Maximum zone-centre phonon frequency without LO shift among crystals of four elements

Given 10 crystals of four elements, we look for one whose maximum zone-centre phonon frequency without LO shift equals 394 cm⁻¹ within 20 cm⁻¹, calculating candidates one by one with vdW-DF-cx in SIESTA. Values of volume per atom for the candidates, known from earlier calculations, are given in the table.

```
candidate	volume per atom (Å³)
AlInSbAs (Pmm2)	29.1
Al3CuP2Te2 (P-4m2)	24.2
KLuIrO4 (I4mm)	12.9
AlCdSbSe (R3m)	29.2
KAl2TlCl8 (Cmmm)	25.5
Al2CuAgO4 (P-6m2)	10.7
LiBiSO (P4/nmm)	16.7
KNaAl2Te4 (I422)	30.4
AlInPCl (R3m)	23.3
MgZnTeSe (R3m)	27.6
```

The choice is guided by a trend seen in earlier results for crystals of four elements: a larger volume per atom mostly comes with a lower maximum zone-centre phonon frequency without LO shift.

1. We begin with MgZnTeSe and obtain 279 cm⁻¹.
2. The result is below target, so a smaller volume per atom is called for. AlInPCl has 23.3 Å³ and comes out at 375 cm⁻¹.

This is the required crystal. The search took two runs.